Search among crystals of space group Amm2 that contain oxygen by density

Which of 11 crystals of space group Amm2 that contain oxygen has a density of 8.19 g/cm³, within 0.10 g/cm³? The density is calculated for one candidate at a time with MACE-MPA-0 in MACE.

Below, each candidate appears with its known mean atomic mass.

| candidate | mean atomic mass (u) |
|---|---|
| SrY4PbO8 | 55.6 |
| GdY3Cu2O8 | 48.5 |
| Li8SiGeO8 | 15.8 |
| NaNbO3 | 32.8 |
| La2TiFeO6 | 47.8 |
| ZnCdGe4O10 | 39.3 |
| CaZr3Pb2O9 | 58.1 |
| KNbO3 | 36.0 |
| RbNbO3 | 45.3 |
| ScPb2BiO6 | 76.4 |
| CsNbO3 | 54.8 |

In earlier results for crystals of space group Amm2 that contain oxygen, those with a higher mean atomic mass were mostly the ones with a higher density. This is used to pick the next candidate.

1. The search begins with ZnCdGe4O10, which gives 5.52 g/cm³.
2. The next candidate, ScPb2BiO6, has a higher mean atomic mass (76.4 u), as the last result was too low. It gives 8.26 g/cm³.

Since the result falls within the tolerance of the target, this crystal is the answer and the search ends.